Selecting from crystals that contain nitrogen by mean nearest-neighbour distance

This search covers 9 crystals that contain nitrogen. It seeks a mean nearest-neighbour distance of 1.98 Å (tolerance 0.01 Å) and calculates it with TPSS in VASP for one candidate at a time.

Already available for all candidates is the mean atomic mass:

```
candidate           mean atomic mass (u)
Ga2InN3 (P3m1)                      49.4
HfMoN2F2 (P-4m2)                    56.7
Hf2TeN2 (P-3m1)                    102.5
ZrMoN2 (P-6)                        53.8
B2SbN (R3m)                         39.3
Sc3GaN4 (R-3m)                      32.6
Al2GaN3 (I4/mmm)                    27.6
InN (rock salt)                     64.4
Hf3Nb2SiN6 (P-3m1)                  69.5
```

Earlier results show a pattern for crystals that contain nitrogen. Those with a higher mean atomic mass mostly also have a larger mean nearest-neighbour distance, which guides the next pick. Calculated first, ZrMoN2 has a mean nearest-neighbour distance of 2.11 Å. Too high. Next comes B2SbN, with a lower mean atomic mass of 39.3 u, giving 1.79 Å. A linear estimate gives a mean atomic mass of about 47.9 u. The closest remaining candidate is Ga2InN3, at 49.4 u, with 1.98 Å. With this result the search is complete: this crystal meets 1.98 Å.